# Screening crystals of space group I-4m2 for a target maximum zone-centre phonon frequency without LO shift

Among 9 crystals of space group I-4m2, one with a maximum zone-centre phonon frequency without LO shift of 130.15 cm⁻¹, within 10.00 cm⁻¹, is sought. Calculations with PET-MAD-S 1.6 in UPET 0.3.1 are run one candidate at a time.

The following table lists the candidates with their mean atomic mass, known beforehand.

\begin{tabular}{lr}
\hline
candidate & mean atomic mass (u) \\
\hline
Si5C & 25.4 \\
Sn4Pb & 136.4 \\
Al2InSb2As & 81.2 \\
GeBi2Te2Se2 & 129.1 \\
Y2ScInN4 & 49.2 \\
AlGa4P5 & 46.1 \\
AlGa4Sb5 & 91.5 \\
AlGa4As5 & 68.0 \\
Zn3Hg2SeS4 & 80.5 \\
\hline
\end{tabular}

Among crystals of space group I-4m2, a higher mean atomic mass mostly goes with a lower maximum zone-centre phonon frequency without LO shift. This follows from earlier results and guides the search.

First, Zn3Hg2SeS4 is calculated. The result is 305.86 cm⁻¹.

Since the value is too high, we move to a higher mean atomic mass. The candidate is GeBi2Te2Se2 (129.1 u), which gives 135.12 cm⁻¹.

GeBi2Te2Se2 meets the target with 135.12 cm⁻¹. This took two runs.